### Target mean nearest-neighbour distance for HfTiTa2Si8 (Pm): a scan over biaxial strain in the (001) plane

We seek the biaxial strain in the (001) plane for which the mean nearest-neighbour distance of HfTiTa2Si8 (Pm) equals 2.4675 Å within 0.0030 Å. The calculations are done with PBE using VASP. The set of possible settings was limited to -3.6, -2.4, -1.2 and 0 %.

We begin at 0 %. The result is 2.5329 Å. The result so far is too high. It is known that stretching a crystal usually moves its atoms apart. The next run therefore uses -1.2 %. It gives 2.5112 Å. The last two runs suggest, on a straight line, a setting of about -3.6 %. The closest available choice is -3.6 %, which gives 2.4686 Å. The result falls within the tolerance. In total, the search took three runs.